# Screening films that contain tantalum by density of states near the Fermi level

Among 11 films that contain tantalum, the aim is one with a density of states near the Fermi level of 1.257 states/eV per atom, within 0.030 states/eV per atom. Candidates are calculated one after another with r2SCAN in the unnamed plane-wave code.

Below is the mean nearest-neighbour distance of each candidate, taken from earlier calculations.

| candidate | crystal structure | film | mean nearest-neighbour distance (Å) |
|---|---|---|---|
| HfTa2Si6(001) | C222 | 13.3 Å | 2.58 |
| Ti3Ta2AlC3(11-20) | – | 9 Å, Al at the surface | 2.07 |
| Ta8Au(001) | I4/mmm | 6.8 Å | 2.76 |
| Ta2CS(11-20) | R-3m | 4.9 Å | 2.23 |
| Ta18Al19Si2(10-11) | – | 13 Å, Si at the surface | 2.62 |
| Ta6Nb(11-20) | R-3 | 12.3 Å | 2.75 |
| TaNb4Mo5(110) | P4/mmm | 6.8 Å | 2.74 |
| TaMoCN(11-20) | P3m1 | 4.4 Å | 2.09 |
| TiTaNbC3(11-20) | P3m1 | 6.2 Å | 2.08 |
| Ta4W(100) | I4/m | 7.3 Å | 2.71 |
| Ta2NbSi2Ge4(001) | C222 | 6.7 Å | 2.62 |

Among films that contain tantalum, a larger mean nearest-neighbour distance has mostly gone with a higher density of states near the Fermi level in earlier results. That guided the choice here.

1. The first candidate is Ta6Nb(11-20), with a density of states near the Fermi level of 1.335 states/eV per atom.
2. The result is above the target, so I took Ta4W(100), with a smaller mean nearest-neighbour distance of 2.71 Å. It gives 0.886 states/eV per atom.
3. Below the target. TaNb4Mo5(110) has a larger mean nearest-neighbour distance, 2.74 Å, and gives 1.113 states/eV per atom.

The search is finished without a match. Going by the results so far and the rule that guided the search, the mean nearest-neighbour distance of the wanted crystal should lie between 2.74 Å and 2.75 Å, and none of the untried candidates lies in that range. The closest result was that of Ta6Nb(11-20), at 1.335 states/eV per atom. This took three runs in total.